The task is to find the biaxial strain in the (0001) plane at which YAlO3 (P3m1) has a static permittivity of 13.5, within 0.2, using PBEsol in VASP 6.6.1. Calculations are available only at the following settings: -1, 0, +1 and +2 %.

The first run, at +2 %, gives 15.6. A value that is too high at an extreme setting leaves one direction open. The search moves to 0 %, which gives 13.4. The target of 13.5 is thus met within the tolerance, and the search stops here.